### Crystals that contain selenium screened by minimum direct gap

Of 13 crystals that contain selenium, one with a minimum direct gap of 4.66 eV, within 0.09 eV, is sought. Each candidate is calculated in turn with r2SCAN in the unnamed plane-wave code. Values of formation energy from earlier calculations are as follows.

| candidate | structure | formation energy (eV/atom) |
|---|---|---|
| ZrZnCu2Se4 | I-42m | -0.7653 |
| Zn2TeSe | P3m1 | -0.6700 |
| Zn3CdSeS3 | Amm2 | -0.8783 |
| CaCu2SiSeS3 | Cm | -0.9683 |
| GaCdSbSe | R3m | -0.4840 |
| ZnCd2Se2S | I-4m2 | -0.8007 |
| SnPb3Te2Se2 | Pm | -0.5078 |
| AgSbSeS | R3m | -0.2084 |
| Cd5Hg2Te6Se | Imm2 | -0.4814 |
| Mg4CdTe4Se | R-3m | -0.9344 |
| Na4SeSO8 | F222 | -1.7285 |
| ZnAlCuSe3 | Cm | -0.7717 |
| ZnAl2Se4 | I-4 | -0.9919 |

Among crystals that contain selenium, a higher formation energy has mostly gone with a smaller minimum direct gap in earlier results. The choice of candidate follows this trend.

For AgSbSeS, the first candidate, the minimum direct gap is 0.98 eV. Too low, so a crystal with a lower formation energy is next: Na4SeSO8, with formation energy -1.7285 eV/atom. It gives 4.67 eV. The result matches the target 4.66 eV, so this is the crystal looked for. The search stops after two runs.